Worked solution: a target longitudinal speed of sound among crystals of space group P4/mmm

Problem: which of 10 crystals of space group P4/mmm has a longitudinal speed of sound of 2.76 km/s, within 0.20 km/s? I calculate the longitudinal speed of sound with PET-MAD-S 1.6 in UPET, one candidate at a time.

The mean atomic mass of each candidate is already known and listed below.

```
candidate   mean atomic mass (u)
ZnSnTe2                      110
Mg4SiGe                       33
LiBi                         108
TaW2Mo3                      139
TaNb2AlW4                    141
La2MgCdAg4                   106
TiNbCN                        42
TiVCN                         31
LuGaIn2                      119
LaSc2S4Br                     55
```

Among crystals of space group P4/mmm, a higher mean atomic mass has mostly gone with a lower longitudinal speed of sound in earlier results, and this guides my choice.

My first choice is Mg4SiGe, which gives 6.87 km/s. Too high. I move to a higher mean atomic mass and choose LiBi (108 u), which gives 2.63 km/s. With this I have found the crystal for the target of 2.76 km/s after two runs.